Adjusting pressure to reach a target lattice parameter a in RuMoN2 (P3m1)

At which pressure does the lattice parameter a of RuMoN2 (P3m1) reach 2.8426 Å, within 0.0040 Å? Calculations with r2SCAN in the unnamed plane-wave code answer the question. Calculations are available only at 0, 5, 10, 15 and 20 GPa.

The calculation at 5 GPa, the first in the series, gives 2.8784 Å.

So far the value is too high. It is known that pressure usually shortens the lattice parameters, and this points to 15 GPa as the next setting. The calculation there gives 2.8435 Å.

The result is within the tolerance, and with that the search is complete after two runs.